For Ga2CdS4 (I-4), the strain along [100] under uniaxial stress giving a volume per atom of 22.613 Å³ (within 0.020 Å³) is determined by PET-MAD-S 1.6 calculations in UPET. Only the settings -3, -1.5, 0, +1.5 and +3 % are accessible to the calculations.

At -1.5 %, the first run yields 22.720 Å³.

The current value is too high, and stretching a crystal usually gives it more volume. The search therefore moves to -3 %, which yields 22.618 Å³.

With the target of 22.613 Å³ met within tolerance, no further run is needed. The search took two runs.